The question here is which of 10 films with (110) faces that contain silicon has a work function of 4.873 eV, within 0.040 eV. The work function is calculated for one candidate at a time with PBEsol in the unnamed plane-wave code. Earlier calculations already provide the mean nearest-neighbour distance for every candidate, and these values are collected in the following table.

```
candidate            crystal structure                     film  mean nearest-neighbour distance (Å)
TiRu2Si(110)                   Heusler                   18.9 Å                                2.542
HfTiSi2Ge2(110)                   F222                    8.6 Å                                2.544
Al6Ni5Ru5Si4(110)                    –  10 Å, Si at the surface                                2.464
LaPt2Si2(110)                   P4/nmm                    8.5 Å                                2.551
TiVSi2Ge2(110)                    F222                   10.3 Å                                2.495
ThSi2(110)                    I4_1/amd                    5.8 Å                                2.591
NbNiSi(110)               half-Heusler                    6.0 Å                                2.370
Ti3Mn3Rh3SiGe2(110)                  –  13 Å, Si at the surface                                2.515
Fe5Os2Si7(110)                       –  14 Å, Os at the surface                                2.351
IrRuSiGe(110)                     P4mm                    8.2 Å                                2.499
```

The choice is guided by earlier results for films with (110) faces that contain silicon, where the work function is mostly smaller when the mean nearest-neighbour distance is larger.

The first candidate is TiVSi2Ge2(110), whose work function comes out as 4.187 eV. Since the result lies below the target, a crystal with a smaller mean nearest-neighbour distance is taken next: NbNiSi(110), at 2.370 Å, which gives 4.586 eV. With the last result too low, Fe5Os2Si7(110) is chosen next for its smaller mean nearest-neighbour distance of 2.351 Å. Its calculation gives 4.851 eV. The result matches the target of 4.873 eV within the tolerance, so the search stops with this crystal.